**Target elastic constant C44 among crystals that contain carbon**

Among 13 crystals that contain carbon, we search for one with an elastic constant C44 of 75.8 GPa, within 7.0 GPa. Candidates are calculated one at a time with PET-OMat-S in UPET. Earlier calculations give the volume per atom of each candidate, listed below.

```
candidate              volume per atom (Å³)
GeSn4C3 (P-4m2)                        19.3
Mg2FeNi4RhC2 (I4/mmm)                  11.4
Sc3GaC (Pm-3m)                         18.0
TaNbWC3 (I4mm)                         11.1
Hf2TaNbC2N2 (R3m)                      11.6
HfTa4W2C7 (R3m)                        11.2
Cr4GaSiC2 (P-6m2)                      10.9
HfNb4C3 (P6_3/mmc)                     13.9
Hf2WC3 (I4/mmm)                        11.7
Na4Ca2CS2 (P4/mmm)                     23.1
Si3Sn2C (P3m1)                         21.3
Si4GeC5 (I-4m2)                        10.8
Ta2CrCN2 (P-6m2)                       10.3
```

Among crystals that contain carbon, a larger volume per atom has mostly gone with a lower elastic constant C44 in earlier results. The search uses this as a guide.

First, Si4GeC5 is calculated: 216.1 GPa. The result is too high. Next is GeSn4C3, whose volume per atom is larger (19.3 Å³), giving 55.6 GPa. A linear estimate from the last two results gives a volume per atom of about 18.2 Å³. The closest remaining candidate, Sc3GaC at 18.0 Å³, yields 78.1 GPa. The result meets the target of 75.8 GPa within tolerance, and the search ends with this crystal after three runs.